Goal: a mean nearest-neighbour distance of 2.234 Å for KSbSO2 (P4mm), within 0.001 Å, by adjusting the shear strain between [001] and [110]. Calculations: PBE, VASP 6.6.1. Runs are possible at 0, +2.25, +4.5 and +6.75 % and at no other settings.

I began with 0 % and got 2.245 Å. The next run uses +2.25 % and gives 2.241 Å. I chose it because the first run, made at the extreme setting, gave a result that was too high, so only settings on one side were left. The linear estimate from the last two points is about +6.2 %. I ran the closest available setting, +6.75 %, and got 2.234 Å. That is within the tolerance, so the search ends here.